We look for a crystal with a surface energy of 0.47 J/m², within 0.08 J/m², among 14 films with (10-10) faces. Candidates are calculated one at a time with PET-OMat-S, using UPET.

From earlier calculations, the mean nearest-neighbour distance is already known for each candidate. The values are as follows.

```
candidate          crystal structure    film  mean nearest-neighbour distance (Å)
RbC8(10-10)                   P6/mmm  12.9 Å                                1.618
Ni3C(10-10)                     R-3c   3.9 Å                                1.815
ZrS(10-10)                 NiAs type   5.8 Å                                2.598
ScAl2Ga3N6(10-10)               P31m   9.8 Å                                1.892
LiC6(10-10)                   P6/mmm   3.7 Å                                1.459
Al2InN3(10-10)                 P-3m1   7.9 Å                                1.939
Cr2AlC(10-10)               P6_3/mmc   7.4 Å                                2.126
Ni2Cu7(10-10)                  P-31m  15.0 Å                                2.482
AgPtBi2(10-10)                 P-3m1   7.7 Å                                2.820
Be2Fe(10-10)                P6_3/mmc  10.8 Å                                2.160
NiCu(10-10)                     R-3m   5.7 Å                                2.442
HfN(10-10)                 NiAs type   8.2 Å                                2.217
NiPd(10-10)                     R-3m   4.6 Å                                2.458
ScMn2(10-10)                P6_3/mmc  12.6 Å                                2.502
```

Earlier results for films with (10-10) faces show that those with a larger mean nearest-neighbour distance mostly have a lower surface energy. This guides the choice of candidates.

We start with Ni3C(10-10), which gives 2.25 J/m².

That is too high. A candidate with a larger mean nearest-neighbour distance is needed, so ZrS(10-10) (2.598 Å) comes next and gives 0.95 J/m².

This is too high, so the next candidate has a larger mean nearest-neighbour distance: AgPtBi2(10-10), whose mean nearest-neighbour distance is 2.820 Å. It gives 0.46 J/m².

With this result, the search for a crystal near 0.47 J/m² is complete.